The aim is to find the pressure at which the lattice parameter a of SiO2 (Fd-3m) reaches 7.4375 Å, within 0.0040 Å. Calculations with PBE in VASP are used to answer this. Because the runs were restricted to 0, 1.5, 3 and 4.5 GPa, intermediate settings are not considered here.

For the first run, at 0 GPa, the value obtained is 7.4614 Å.

It is known that pressure usually shortens the lattice parameters. With the current value too high, the search therefore continues at 3 GPa, where the result is 7.4122 Å.

A linear estimate based on the last two results gives about 1.5 GPa. At 1.5 GPa, the nearest available setting, the value is 7.4363 Å.

With this value inside the tolerance, no further runs are needed.